Finding a crystal with a set mean nearest-neighbour distance among crystals of space group P-3m1

The task was to find, among 9 crystals of space group P-3m1, one whose mean nearest-neighbour distance was 2.168 Å within 0.030 Å. Candidates were calculated one at a time with PBEsol in VASP 6.6.1. The mean atomic mass was already known for each candidate and is listed below.

| candidate | mean atomic mass (u) |
|---|---|
| TlIr2Si2 | 129 |
| ScAlN2 | 25 |
| In3Ag | 113 |
| YScMn2O6 | 34 |
| TlIr2Sn2 | 165 |
| Ti4AlGaC2 | 39 |
| MgHfCu2O4 | 49 |
| ZrMo3N4 | 54 |
| Co2Ir | 103 |

Earlier results for crystals of space group P-3m1 showed that those with a higher mean atomic mass mostly had a larger mean nearest-neighbour distance, and this guided the choice.

We started with TlIr2Si2, which gave 2.409 Å. Since the result was too high, we chose Co2Ir, with a lower mean atomic mass of 103 u. It gave 2.465 Å. The result for Co2Ir moved away from the target, against the rule of thumb, so the mean atomic mass was not all that counted. The search went on. Since the result was too high, we chose MgHfCu2O4, with a lower mean atomic mass of 49 u. It gave 1.865 Å. This was too low, so the next candidate had a higher mean atomic mass: ZrMo3N4, at 54 u. It gave 2.171 Å. This crystal was the one sought, which ended the search.